At what pressure does the density of Ba2ZrHfO6 (P4/mmm) come to 7.09 g/cm³, within 0.01 g/cm³? Calculations with MACE-MPA-0 in MACE answer this. The computed data cover only the settings 0, 1.5, 3, 4.5 and 6 GPa.

A first calculation at 0 GPa yields 7.02 g/cm³. With the current value too low, the search moves to 3 GPa, because pressure raises the density. This setting gives 7.15 g/cm³.

By a straight line through the two latest runs, the target lies at about 1.6 GPa, so 1.5 GPa is next, giving 7.09 g/cm³. The result matches the target of 7.09 g/cm³ within the tolerance, so the search ends after three runs.

The runs described above are listed below in the order performed.

| pressure (GPa) | density (g/cm³) |
|---|---|
| 0 | 7.02 |
| 3 | 7.15 |
| 1.5 | 7.09 |